# Finding the biaxial strain in its plane that gives Mo4Se7S (single layer) a target band gap

Target: a band gap of 1.570 eV for Mo4Se7S (single layer), within 0.010 eV. The biaxial strain in its plane is varied in MS2 runs with GPAW. The structures were relaxed beforehand with PBEsol, a different method. Runs are possible only at -1, 0, +1 and +2 %.

A first run at +2 % yields 1.386 eV.

The opening run took the outermost setting and fell short of the target. This leaves a single direction open. Moving to 0 % gives 1.577 eV.

That is close enough to the target of 1.570 eV, and the search stops after two runs.